**Screening crystals of space group P-3m1 that contain arsenic for a target density**

Which of 12 crystals of space group P-3m1 that contain arsenic has a density of 6.89 g/cm³, within 0.20 g/cm³? The density is calculated for one candidate at a time, with SevenNet-l3i5 in SevenNet.

The candidates and their known mean atomic masses are listed below.

| candidate | mean atomic mass (u) |
|---|---|
| AlInAs2 | 73 |
| SrMg2As2 | 57 |
| EuCd2As2 | 105 |
| MnNiAs2 | 66 |
| CoNiAs2 | 67 |
| SrCa2As2 | 64 |
| CaMg2As2 | 48 |
| SrCu2As2 | 73 |
| Mg3As2 | 45 |
| SrHg2As2 | 128 |
| Cr3NiAs4 | 64 |
| SrCd2As2 | 92 |

Earlier results for crystals of space group P-3m1 that contain arsenic show a trend. Those with a higher mean atomic mass mostly have a higher density. We use this to guide the choice.

First, MnNiAs2 is calculated. The result is 7.16 g/cm³. Since the value is too high, we move to a lower mean atomic mass. The candidate is Cr3NiAs4 (64 u), which gives 6.75 g/cm³. The result is close enough to the target of 6.89 g/cm³. This crystal is the answer, found after two runs.